### BaPd5 (P6/mmm): adjusting shear strain between [11-20] and [1-100] to reach a given mean nearest-neighbour distance

Using UPET 0.3.1 at the PET-MAD-S 1.6 level, we searched for the shear strain between [11-20] and [1-100] giving BaPd5 (P6/mmm) a mean nearest-neighbour distance of 2.772 Å, within 0.001 Å. Calculations can only be run at the following settings: 0, +2.25, +4.5 and +6.75 %.

A first calculation at 0 % yields 2.789 Å. Starting from an extreme setting gave a value above the target. That leaves only the settings on one side, and +4.5 % comes next, at 2.772 Å. That meets the tolerance, and the search finishes after two runs.